Which of the 8 crystals that contain nitrogen has a minimum direct gap of 4.2 eV, within 0.1 eV, is found by calculating candidates in turn with PBEsol+D3 in SIESTA. For each candidate, the mean atomic mass is already available:

```
candidate,structure,mean atomic mass (u)
Ca2MgCdI2N2,Cmm2,62.3
KNO2,Imm2,21.3
GaInN2,P3m1,53.1
ZnSiN2,R3m,30.4
GaN,wurtzite,41.9
Si3N4,P6_3/m,20.0
Si2N2O,Cmc2_1,20.0
Ga3In2N5,I-4m2,50.9
```

Within crystals that contain nitrogen, earlier results show that candidates with a higher mean atomic mass mostly have a smaller minimum direct gap. The next candidate is chosen accordingly. ZnSiN2 is calculated first and gives 0.9 eV. The value is below the target. The next candidate, Si3N4, has a lower mean atomic mass of 20.0 u and yields 4.2 eV. The result is within the tolerance, so this is the crystal that was looked for.